The question is at which thickness of a film with (100) faces the density of states near the Fermi level of Hf2TaSi2 (P4/mbm) reaches 0.500 states/eV per atom, within 0.001 states/eV per atom. Calculations with HSE06 in the unnamed plane-wave code are used to answer it. Prior to these calculations, all structures had been relaxed using r2SCAN. Only the settings 6.8, 10.2, 13.6 and 16.9 Å were available for the calculations.

The first run, at 16.9 Å, gave 0.427 states/eV per atom. Since the first run already sat at the end of the range and fell short of the target, the only settings left to test are on the opposite side. Setting 13.6 Å was taken next and gave 0.498 states/eV per atom. The target was approached but not reached. The next run was therefore made further along, at 10.2 Å, and it gave 0.500 states/eV per atom. This result falls within the accepted tolerance around the target of 0.500 states/eV per atom. No further setting was tested.